Our aim is a crystal with an elastic constant C33 of 317 GPa, within 20 GPa, among 11 crystals of space group R-3m. We calculate candidates one after the other with SevenNet-0+D3(BJ) in SevenNet. Earlier calculations give the volume per atom for each candidate, as the table lists.

```
candidate   volume per atom (Å³)
BiSbTeSe2                 28.953
KNa4AgSb2                 27.479
Sb2Te3                    31.346
KNa4LiSb2                 28.578
TiSiO4                    20.443
ScAl6InN8                  9.095
Sc4AlN5                   10.537
Y4HfGe3O14                11.722
Zr3Hf2O10                 11.004
KNa4AuSb2                 27.546
CdI2                      35.619
```

Among crystals of space group R-3m, a larger volume per atom mostly goes with a lower elastic constant C33, according to earlier results. The search uses this to pick candidates.

First we calculate KNa4AgSb2 and obtain 28 GPa. Too low. We therefore turn to Y4HfGe3O14, whose volume per atom is smaller at 11.722 Å³, and obtain 269 GPa. The last value lies below the target, so the next candidate needs a smaller volume per atom. We choose ScAl6InN8 (9.095 Å³), which gives 527 GPa. A linear estimate from the last two results suggests a volume per atom of roughly 11.233 Å³. The closest remaining candidate is Zr3Hf2O10, with 11.004 Å³, whose calculation yielded 326 GPa. This crystal meets the criterion, and the search closes.